## Locating the biaxial strain in the (0001) plane at which LiTaO3 (R3c) attains a target band gap

We determine the biaxial strain in the (0001) plane at which the band gap of LiTaO3 (R3c) reaches 6.31 eV within 0.01 eV, using GLLB-SC calculations in GPAW. Geometries were taken from a preceding PBE relaxation. Calculations are available only at the following settings: -2.4, -1.2, 0, +1.2 and +2.4 %.

The first run, at 0 %, gives 6.27 eV. The value falls short of the target, and the direction of change is not yet known. A run at +2.4 % gives 6.17 eV. The linear estimate is -1.0 %. The nearest setting, -1.2 %, is calculated next and gives 6.31 eV. With this result inside the tolerance, the search concludes after three runs.